Runs with PET-OMat-S in UPET 0.3.1 are used to find the biaxial strain in the (001) plane at which MnGaCu2Te4 (I-4) has a strain normal to the plane of 1.2 %, to within 0.2 %. Calculations are available only at the following settings: -1.6, -0.8, +0.8 and +1.6 %.

The first setting tried is −1.6 %, and the value there is 2.2 %.

Because a crystal that is stretched in a plane usually gets thinner across it, a value that is too high points the search towards −0.8 %, where the result is 1.1 %.

The result agrees with the target of 1.2 % within the tolerance, so the search stops here.

By interpolation, the value would be exactly 1.2 % at about −0.873 %.